# Which strain along [100] under uniaxial stress gives Si6Sn5C (Cm) the wanted volume per atom

I looked for the strain along [100] under uniaxial stress that brings the volume per atom of Si6Sn5C (Cm) to 22.36 Å³, within 0.02 Å³, using PET-OMat-S in UPET 0.3.1 and trying one setting after another. Runs are possible only at -2.4, -1.2, 0, +1.2 and +2.4 %, so that is the set of settings to choose from.

I started at 0 % and got 22.28 Å³. The value so far was too low, and since stretching a crystal usually gives it more volume, the next setting had to lie on the side that corrects this. I chose +2.4 %, which gave 22.47 Å³. Drawing a straight line through the last two results puts the target at roughly +1.0 %. The closest setting I could use was +1.2 %, and there the result was 22.35 Å³. Since this lies within the tolerance, the search was complete after three runs.

Here are all the runs I just described, in the order I made them:

```
strain (%)  volume per atom (Å³)
0                          22.28
2.4                        22.47
1.2                        22.35
```